At which pressure does the lattice parameter a of Pd3Se2 (R32) reach 6.3192 Å, within 0.0080 Å? Calculations with HSE06 in the unnamed plane-wave code answer this. Runs can only be done at 0, 2.5, 5, 7.5 and 10 GPa. Nothing in between is available.

We start at 0 GPa and obtain 6.4429 Å. The value so far is too high. Since pressure usually shortens the lattice parameters, the next run moves to 2.5 GPa, which gives 6.3958 Å. A straight line through the two latest runs crosses the target at about 6.6 GPa. The run at 7.5 GPa, nearest to this, gives 6.3189 Å. This meets the tolerance, which ends the search after three runs.

The following table summarizes every run so far, in chronological order.

| pressure (GPa) | a (Å) |
|---|---|
| 0 | 6.4429 |
| 2.5 | 6.3958 |
| 7.5 | 6.3189 |